Which biaxial strain in the (0001) plane gives GeSn2C (P6_3mc) a mean nearest-neighbour distance of 2.274 Å, within 0.001 Å? We find out by calculation with LDA in CP2K. Only the settings -1, 0, +1 and +2 % are open to us.

We begin at +1 %. The result is 2.287 Å.

At this point the value is too high. A known fact helps here: stretching a crystal usually moves its atoms apart. It points the search toward −1 %. The value for −1 % is 2.274 Å. The target was 2.274 Å. This result lies within the tolerance, so we stop after two runs.